The maximum zone-centre phonon frequency without LO shift of TiSe2 (single layer) is to be brought to 316.56 cm⁻¹, within 2.00 cm⁻¹, by choosing the biaxial strain in its plane. The calculations use SIESTA with vdW-DF-cx. Calculations can be done at -3, -1.5, 0 and +1.5 % and at no other setting.

At 0 %, the first run gives 293.21 cm⁻¹.

This is too low, and one run does not show which way to go, so a second run is made at -3 %. It gives 316.14 cm⁻¹.

This is within the tolerance, and the search ends.